### Picking one of the films that contain copper by its work function

The aim is to find, among 10 films that contain copper, one with a work function of 3.71 eV, to within 0.05 eV. Candidates are calculated one after another with PBEsol, using the unnamed plane-wave code. Earlier calculations give the following values of mean nearest-neighbour distance for the candidates.

```json
[
  {"candidate": "Y2NiCuGe(100)", "crystal structure": "–", "film": "8 Å, Cu at the surface", "mean nearest-neighbour distance (Å)": 2.587},
  {"candidate": "ZrHfCu(100)", "crystal structure": "I4mm", "film": "7.9 Å", "mean nearest-neighbour distance (Å)": 2.741},
  {"candidate": "CuAgSn(001)", "crystal structure": "I4/mmm", "film": "13.3 Å", "mean nearest-neighbour distance (Å)": 2.689},
  {"candidate": "Sr2Cu3O5(100)", "crystal structure": "Cmmm", "film": "7.8 Å", "mean nearest-neighbour distance (Å)": 1.981},
  {"candidate": "MnCo2Ni2CuPt2(110)", "crystal structure": "–", "film": "8 Å, Cu at the surface", "mean nearest-neighbour distance (Å)": 2.460},
  {"candidate": "CoCu3(001)", "crystal structure": "C2/c", "film": "5.3 Å", "mean nearest-neighbour distance (Å)": 2.415},
  {"candidate": "BaCuAgGe2(100)", "crystal structure": "–", "film": "9 Å, Cu at the surface", "mean nearest-neighbour distance (Å)": 2.658},
  {"candidate": "InCuO2(11-20)", "crystal structure": "P3m1", "film": "5.1 Å", "mean nearest-neighbour distance (Å)": 1.985},
  {"candidate": "YCu(110)", "crystal structure": "CsCl type", "film": "9.7 Å", "mean nearest-neighbour distance (Å)": 2.798},
  {"candidate": "ZnCu(11-20)", "crystal structure": "R-3m", "film": "6.6 Å", "mean nearest-neighbour distance (Å)": 2.500}
]
```

To choose among the candidates, we use what earlier results show for films that contain copper: a larger mean nearest-neighbour distance mostly comes with a smaller work function.

1. The search begins with InCuO2(11-20), whose work function is 4.74 eV.
2. Too high, so a larger mean nearest-neighbour distance is wanted next. MnCo2Ni2CuPt2(110), with 2.460 Å, gives 5.15 eV.
3. MnCo2Ni2CuPt2(110) does not follow the rule of thumb: its result is further from the target. Other factors besides mean nearest-neighbour distance play a part, so we go on. Since the value lies above the target, we take YCu(110), whose mean nearest-neighbour distance is larger at 2.798 Å. Its result is 3.25 eV.
4. The linear estimate from the last two results is a mean nearest-neighbour distance of about 2.716 Å. The closest remaining candidate is ZrHfCu(100) (2.741 Å). It gives 3.73 eV.

So this crystal meets the target 3.71 eV, and no further candidates need to be checked.